The task is to find the biaxial strain in the (10-10) plane at which GaAs (wurtzite) has an in-plane stress of 1.592 GPa, to within 0.300 GPa. The calculations use PBEsol in the unnamed code. The runs were limited to -2, -1, +1 and +2 %, and any answer has to be chosen from among these settings.

Run one is made at -1 %. It gives -1.562 GPa.

The value so far is too low. Since more stretching needs more tensile stress, the next setting to try is +2 %, which gives 2.820 GPa.

A straight line through the last two runs reaches the target at about +1.2 %. The nearest available setting is +1 %, which gives 1.461 GPa.

The value is within the tolerance, which completes the search after three runs.

All runs discussed so far are collected in the following table, in the order they were made.

```
strain (%)  in-plane stress (GPa)
-1                         -1.562
2                           2.820
1                           1.461
```